Which of 9 crystals of space group Imm2 has a product of resistivity and mean free path of 12.998 ×10⁻¹⁶ Ω m², within 0.300 ×10⁻¹⁶ Ω m²? The product of resistivity and mean free path is calculated for one candidate at a time, with PBE in VASP 6.6.1.

The following table shows the volume per atom for each candidate, taken from earlier calculations.

\begin{tabular}{lr}
\hline
candidate & volume per atom (Å³) \\
\hline
TaVWC3 & 10.3 \\
RuOs3 & 14.1 \\
TiAl3 & 16.2 \\
ZrHf2CN2 & 12.1 \\
Ti3Ag & 17.3 \\
Zr3Ti & 21.9 \\
ZrTi3 & 18.9 \\
Co3Ir & 12.0 \\
CoIr3 & 13.9 \\
\hline
\end{tabular}

Earlier results for crystals of space group Imm2 suggest a rule. A larger volume per atom mostly comes with a larger product of resistivity and mean free path. Candidates were chosen with this in mind. The first candidate is CoIr3. Its product of resistivity and mean free path is 6.573 ×10⁻¹⁶ Ω m². The result is below the target. So the next candidate has a larger volume per atom: Zr3Ti, at 21.9 Å³. It gives 13.370 ×10⁻¹⁶ Ω m². The result is above the target. So the next candidate has a smaller volume per atom: ZrTi3, at 18.9 Å³. It gives 12.701 ×10⁻¹⁶ Ω m². The crystal meets the condition. The search took three runs.